Using VASP 6.6.1 with r2SCAN+rVV10, runs at several values of the biaxial strain in the (11-20) plane are made until the minimum direct gap of HgS (P3_221) is within 0.008 eV of 1.897 eV. The structures used here come from an earlier relaxation with HSE06+D3. Runs are available only at the following settings: -1.5, -0.75, 0, +0.75 and +1.5 %.

A first run at 0 % yields 1.950 eV. The value is above the target, and a single run cannot tell the direction. A second run at +1.5 % gives 2.011 eV.

A straight line through the last two runs reaches the target at about -1.30 %. The nearest available setting is -1.5 %, which gives 1.875 eV. Drawing a straight line through the last two results puts the target near -1.01 %. The closest setting on offer is -0.75 %, and it gives 1.915 eV. The search ends without a match. Settings -1.5 % and -0.75 % are neighbours, and the target of 1.897 eV falls between their results, yet both miss the tolerance. The nearer one is -0.75 %, which gives 1.915 eV. Drawing a straight line between the two results puts 1.897 eV at roughly -1.09 %.